At which biaxial strain in the (001) plane does the mean nearest-neighbour distance of SrHF (half-Heusler) come to 2.492 Å, within 0.002 Å? Calculations with PBEsol in VASP 6.6.1 are used to answer this. Calculations are available only at the following settings: -1.5, -0.75, 0, +0.75 and +1.5 %.

The search begins at 0 %, which gives 2.499 Å. Because stretching a crystal usually moves its atoms apart, a value that is too high points the search towards -1.5 %, where the result is 2.483 Å.

Drawing a straight line through the last two results gives about -0.66 % for the target. The run is made at -0.75 %, the nearest available setting, and yields 2.491 Å. As this falls within the tolerance, the search is complete.